To find the pressure that brings the volume per atom of ScAlN2 (P-4m2) to 12.065 Å³, within a tolerance of 0.020 Å³, a sequence of PBEsol calculations was run with Quantum ESPRESSO. Only the settings 0, 1.5, 3 and 4.5 GPa are accessible to the calculations, which restricts the comparison to these points.

The search begins at 0 GPa, where the result is 12.282 Å³.

The result so far was too high, and since pressure lowers the volume per atom, the next run used 3 GPa, which gave 12.072 Å³. This lies within the tolerance, and the search ended there.